## Locating the strain along [0001] under uniaxial stress at which Sc3BiO6 (R3) reaches a set band gap

At which strain along [0001] under uniaxial stress does the band gap of Sc3BiO6 (R3) reach 3.07 eV, within 0.01 eV? We answer this with PBEsol calculations in VASP. The available runs cover 0, +0.5, +1 and +1.5 % and no other settings.

A first run at 0 % yields 3.01 eV.

Run one was made at the edge of the available settings. Its value was too low, which leaves settings on one side only. Setting +0.5 % comes next and gives 3.04 eV.

The straight line through the last two results meets the target at roughly +1.00 %. Running at the nearest setting, +1 %, gives 3.07 eV.

With this, the target is met and the search is complete.

The table below lists all runs described above, in the order in which they were made.

| strain (%) | band gap (eV) |
|---|---|
| 0 | 3.01 |
| 0.5 | 3.04 |
| 1 | 3.07 |